Calculations with PET-OMat-S in UPET are used to determine the biaxial strain in the (010) plane at which ZrTi2NbSi6Ge2 (C222) has a volume per atom of 15.063 Å³, within 0.040 Å³. Calculations are available only at -1.6, -0.8, 0, +0.8 and +1.6 %, so the question can be answered only for these settings.

For the first run, at 0 %, the value obtained is 15.455 Å³. Given that stretching a crystal usually gives it more volume, and that the present value is too high, the setting -0.8 % follows. Its result is 15.261 Å³. A straight line through the last two runs reaches the target at about -1.62 %. The nearest available setting is -1.6 %, which gives 15.067 Å³. With this value inside the tolerance, no further runs are needed.